**Searching crystals of space group P2/m for a wanted longitudinal speed of sound**

Among 11 crystals of space group P2/m, the task is to find one with a longitudinal speed of sound of 5.71 km/s, within 0.10 km/s. Candidates were run with PET-MAD-S 1.6 in UPET, one by one. The mean atomic mass of every candidate is already known and is listed below.

| candidate | mean atomic mass (u) |
|---|---|
| TaMo3N4 | 66 |
| AgW3 | 165 |
| TiMo3N4 | 49 |
| VMo3N4 | 49 |
| ScNbMo2 | 82 |
| YAl2InN4 | 39 |
| Ta2Mo2CN | 97 |
| TiTa2NbC4 | 69 |
| NbMo3N4 | 55 |
| Ta2WMoCN | 111 |
| Hf3Mo3CN5 | 75 |

Within crystals of space group P2/m, the mean atomic mass and the longitudinal speed of sound have mostly moved in opposite directions in earlier results: a higher mean atomic mass, a lower longitudinal speed of sound. That helps decide where to look.

First in line is TaMo3N4. Its longitudinal speed of sound is 6.86 km/s. Too high, so we looked for a higher mean atomic mass. The choice is Ta2Mo2CN, whose mean atomic mass is 97 u, and the result is 5.47 km/s. A straight line through the last two results puts the target at a mean atomic mass of about 92 u. Of the crystals left, ScNbMo2 comes nearest (82 u), and it gives 5.50 km/s. That is too low, so a crystal with a lower mean atomic mass comes next: Hf3Mo3CN5, with a mean atomic mass of 75 u. It gives 5.64 km/s. This crystal meets the target of 5.71 km/s and is the one we wanted. The search took four runs.